To find an electron affinity of 2.69 eV, within 0.07 eV, among 8 films with (110) faces that contain oxygen, we evaluate the candidates one at a time with PBE in VASP 6.6.1. We take the geometries from an earlier relaxation with PBEsol.

The table below collects the band gap of every candidate, taken from earlier calculations.

| candidate | crystal structure | film | band gap (eV) |
|---|---|---|---|
| Zn2SO(110) | P4/mmm | 4.7 Å | 1.4 |
| Mg2CdO3(110) | I4/mmm | 6.7 Å | 1.5 |
| TaBiO4(110) | I4_1/amd | 7.9 Å | 3.1 |
| Cu4SeO(110) | P-43m | 6.6 Å | 0.6 |
| Mg5Zn2O7(110) | – | 10 Å, Zn at the surface | 1.3 |
| MgV2O6(110) | C2/m | 13.0 Å | 2.2 |
| ZrO2(110) | I4_1/amd | 8.5 Å | 3.6 |
| Lu2Si2O7(110) | C2/m | 15.9 Å | 4.1 |

The choice follows a trend from earlier results for films with (110) faces that contain oxygen: those with a larger band gap mostly have a smaller electron affinity.

1. The first candidate is MgV2O6(110), and its electron affinity is 5.23 eV.
2. Since the value is too high, the search moves to Lu2Si2O7(110), whose band gap is larger at 4.1 eV. Its result is 2.47 eV.
3. A linear estimate calls for a band gap of about 3.9 eV. The nearest candidate still untried is ZrO2(110), at 3.6 eV, and its result is 2.68 eV.

This matches the target of 2.69 eV, and the search stops after three runs.